For BaNiO2 (Cmcm), we want a volume per atom of 15.7 Å³ (within 0.1 Å³) and ask which share of Ba replaced by Sr gives it. Calculations with r2SCAN in VASP 6.6.1 were used to find out. The runs were limited to 0, 25, 50, 75 and 100 %, so no other settings were available to us.

The first run, at 25 %, gives 15.3 Å³.

That falls short of the target. To find out which direction helps, we made a second run at 0 % and got 15.7 Å³. That is within the tolerance, so the search stops here.